Which pressure gives Ca3NCl3 (Pm-3m) a density of 2.70 g/cm³, to within 0.01 g/cm³? We find out by calculating with PBEsol in ABINIT. The runs are limited to 0, 0.5, 1 and 2 GPa, and nothing in between.

At 0 GPa, our first calculation gives 2.65 g/cm³. Right now we are too low. Here the physics helps: pressure raises the density. That points us to 1 GPa, which gives 2.70 g/cm³. That is within the tolerance, so we stop here after two runs.